Suppose we want the band gap of CsCdCl3 (cubic perovskite) to be 1.557 eV, give or take 0.009 eV. What biaxial strain in the (001) plane is needed? Calculations with PBEsol, using Elk, will tell us. These calculations start from crystal structures that had been relaxed with another method, namely r2SCAN. Each calculation has to use one of the settings listed here: 0, +1.5, +3 and +4.5 %.

The first run, at +4.5 %, gives 1.448 eV.
Our first run sat at one end of the range of settings, and the value it gave was too low. The only way forward is towards the other end, so we try +1.5 % next and obtain 1.551 eV.
This lies within the tolerance, so the search is finished after two runs.